We determine the pressure at which the volume per atom of Ga4AsP3 (Amm2) reaches 20.5 Å³ within 0.1 Å³, using r2SCAN calculations in the unnamed code. Within this study, simulations are restricted to 0, 1.5, 3 and 6 GPa.

The first run, at 3 GPa, gives 20.2 Å³. At this stage the result is too low. It is known that pressure lowers the volume per atom. The search therefore moves to 1.5 GPa, which yields 20.5 Å³. Since this matches the target of 20.5 Å³ within the tolerance, no further runs are needed.